Here we search among 12 crystals of space group P-43m for a transverse speed of sound of 1.5 km/s. A result within 0.1 km/s counts as a match. We calculate the candidates one after another with SevenNet-l3i5 in SevenNet.

Before we begin, it helps to look at the mean nearest-neighbour distance of each candidate. The values come from earlier calculations and are shown below.

| candidate | mean nearest-neighbour distance (Å) |
|---|---|
| Ga3InSb4 | 2.71 |
| AlIn3N4 | 2.02 |
| Al3BP4 | 2.13 |
| Sc3GaN4 | 2.06 |
| Mn8Ru4SiGe3 | 2.53 |
| B4P3N | 1.77 |
| In4P3N | 2.37 |
| Zr3SiC4 | 2.07 |
| Al4P3N | 2.12 |
| Ga4P3N | 2.18 |
| Cd4TeSe3 | 2.72 |
| ZnCd3O4 | 2.10 |

Earlier results for crystals of space group P-43m show that those with a larger mean nearest-neighbour distance mostly have a lower transverse speed of sound. We can use this to guide our choice among the candidates.

Our first choice is Zr3SiC4, and the calculation gives 2.8 km/s. The result is above the target. Moving to a larger mean nearest-neighbour distance leads to In4P3N, whose mean nearest-neighbour distance is 2.37 Å. The calculation gives 2.3 km/s. Since the value exceeds the target, the next candidate should have a larger mean nearest-neighbour distance. The calculation for Mn8Ru4SiGe3, whose mean nearest-neighbour distance is 2.53 Å, gives 2.1 km/s. To bring the value down, a crystal with a larger mean nearest-neighbour distance is needed. Ga3InSb4, with a mean nearest-neighbour distance of 2.71 Å, gives 1.7 km/s. The result is above the target. Moving to a larger mean nearest-neighbour distance leads to Cd4TeSe3, whose mean nearest-neighbour distance is 2.72 Å. The calculation gives 1.5 km/s. Because this result is within the tolerance, this crystal is the one we were looking for.